At which biaxial strain in the (001) plane does NaAs3H2O9 (P-1) have a volume per atom of 11.722 Å³, to within 0.010 Å³? Calculations with PBEsol in VASP are used to answer this. Runs are possible only at the following settings: -1, -0.5, 0, +0.5 and +1 %.

A first run at +1 % comes out at 11.859 Å³. The value so far is too high. Because stretching a crystal usually gives it more volume, the next run uses +0.5 %, which gives 11.785 Å³.

The linear estimate through the last two points is about +0.07 %. At 0 %, the nearest setting available, the result is 11.719 Å³. This lies within the tolerance, so the search ends here.